This section seeks the share of Si replaced by Sn that brings the longitudinal speed of sound of SiGe (zinc blende) to 4.111 km/s within 0.100 km/s, using a series of PBEsol calculations in GPAW 26.7.0. The set of settings at which calculations were possible is limited to 0, 25, 50, 75 and 100 %.

Calculated at 75 %, the value is 4.486 km/s. This value is too high. Since a single run does not indicate in which direction to proceed, a second calculation is made at 50 %, which yields 4.932 km/s. A straight line through the last two results reaches the target at about 96 %. The nearest available setting is 100 %, which gives 4.113 km/s. The result is therefore within the tolerance, and the search concludes.